Exercise: which of 10 crystals that contain iodine has a volume per atom of 47.56 Å³, within 1.00 Å³? The volume per atom is calculated one candidate at a time with PBE in the unnamed plane-wave code. For all candidates, the mean atomic mass is available beforehand:

| candidate | mean atomic mass (u) |
|---|---|
| KPd2Se2I (P4mm) | 89.46 |
| PbSe2I2 (I4/mmm) | 123.79 |
| VI (rock salt) | 88.92 |
| TlI2 (I4/mmm) | 152.73 |
| CrI (CsCl type) | 89.45 |
| CsI4 (F-43m) | 128.10 |
| HfBi2I6 (Fm-3m) | 150.87 |
| CsI (R3m) | 129.91 |
| Be3I2 (R-3m) | 56.17 |
| Ge4I (R-3m) | 83.48 |

Earlier results for crystals that contain iodine show that those with a higher mean atomic mass mostly have a larger volume per atom. This guides the choice of the next candidate. The first run concerns CrI and gives 26.97 Å³. The result falls short of the target. We therefore choose HfBi2I6, whose mean atomic mass is higher (150.87 u), and obtain 41.17 Å³. This is too low, so a crystal with a higher mean atomic mass is tried next: TlI2, whose mean atomic mass is 152.73 u. It gives 46.89 Å³. The result meets the target of 47.56 Å³, so this is the crystal that was looked for.